### Search over share of Na replaced by Li for a target density of Na3Ag2F5 (Immm)

This section determines the share of Na replaced by Li for which Na3Ag2F5 (Immm) has a density of 4.41 g/cm³, with a tolerance of 0.01 g/cm³. The calculations were done with VASP at the PBE level. Permitted settings for the runs: 0, 33.3, 66.7 and 100 %.

A first calculation at 66.7 % yields 4.51 g/cm³.
The value lies above the target. To fix the direction, a further run at 0 % is made. It gives 4.41 g/cm³.
This meets the target of 4.41 g/cm³ within the tolerance, and the search stops here.